The question taken up next concerns Sc2AlInN4 (P2/m): which share of In replaced by Ga gives it a band gap of 1.692 eV, to within 0.020 eV? It is settled by calculations with r2SCAN+rVV10 in VASP. Before these calculations, all structures were relaxed with r2SCAN. Calculations are available at 0, 33.3, 66.7 and 100 % and at no other settings.

The first run, at 66.7 %, gives 1.651 eV. This is too low. Since a single run does not show in which direction to move, a second run is made at 0 %. It gives 1.785 eV.

Drawing a straight line through the two latest points, one expects the target at roughly 46 %. At 33.3 %, the nearest setting available, the calculation gives 1.748 eV. Between 33.3 % and 66.7 %, two adjacent settings, the target of 1.692 eV is passed, but both results miss it by more than the tolerance. Of these, 66.7 % comes nearest, at 1.651 eV. Linear interpolation places the target at about 53 %.